## A crystal with a chosen band gap from among crystals that contain zinc

This search covers 12 crystals that contain zinc and targets a band gap of 4.74 eV within 0.09 eV. The band gap is calculated for each candidate in turn, with r2SCAN in the unnamed code.

Earlier calculations give the mean nearest-neighbour distance of each candidate, listed below.

| candidate | mean nearest-neighbour distance (Å) |
|---|---|
| CsLiZnF4 (P4/mmm) | 2.162 |
| Hf2ZnIN3 (P4/mmm) | 2.281 |
| Zn3PbS4 (P3m1) | 2.392 |
| ZnCdPt2 (P4/mmm) | 2.696 |
| MgZn2O3 (P6_3mc) | 1.971 |
| MgZnSe2 (P4/mmm) | 2.698 |
| ZnSnAsP (I2_12_12_1) | 2.443 |
| ZnCu2Ag (Heusler) | 2.597 |
| Zn3CdS4 (Pmm2) | 2.360 |
| ZnCd3SeS3 (Amm2) | 2.454 |
| Zn3Al3SbAs2Se3 (Cm) | 2.454 |
| Mg2ZnAg (Heusler) | 2.843 |

We are guided by a trend from earlier results for crystals that contain zinc: a larger mean nearest-neighbour distance mostly comes with a smaller band gap.

1. The first candidate is ZnCd3SeS3, with a band gap of 1.55 eV.
2. Since the value falls short, we try CsLiZnF4, whose mean nearest-neighbour distance is smaller at 2.162 Å. It gives 4.68 eV.

With this result the crystal meets the target of 4.74 eV, and we stop after two runs.